# Locating a target change in volume per atom within point defects in crystals that contain arsenic

Objective: identify which of 11 point defects in crystals that contain arsenic has a change in volume per atom of -3.6 %, within 0.2 %. The change in volume per atom is calculated for one candidate at a time with PBE in VASP.

The candidates and their distance to the site's neighbours, as obtained in earlier calculations:

```
candidate    crystal structure                                             defect  mean distance to neighbours (Å)
AlGaInAs3                 P3m1                         Sn-doped, cell of 24 atoms                            2.701
Al6SbAs5                  P3m1                         Te-doped, cell of 48 atoms                            2.729
CaAl2InAs                 P3m1                         Si-doped, cell of 30 atoms                            2.631
AlInSbAs                  Pmm2                         Hg-doped, cell of 32 atoms                            2.753
Ga2InSb2As                P3m1                         Sn-doped, cell of 24 atoms                            2.753
LiFeAs                  P4/nmm                         Sn-doped, cell of 24 atoms                            2.610
Al2Ga2As3P                P3m1                                           16.7% Te                            2.860
Al2GaIn2As5                R3m                         Si-doped, cell of 30 atoms                            2.524
Ga6AsP5                     R3                         Al-doped, cell of 24 atoms                            2.390
AlGa3As2P2                  Pm  16.7% Si, +1.6% biaxial strain in the (001) plane                            2.350
Ga2InAs3                  P3m1                          C-doped, cell of 36 atoms                            2.159
```

Selection rule, valid for point defects in crystals that contain arsenic: a larger distance to the site's neighbours mostly indicates a larger change in volume per atom, according to earlier results. The search begins with Si-doped Al2GaIn2As5, which gives -0.3 %. The value is too high. C-doped Ga2InAs3, with its smaller distance to the site's neighbours of 2.159 Å, is calculated next and yields -3.7 %. This crystal meets the criterion, which concludes the search.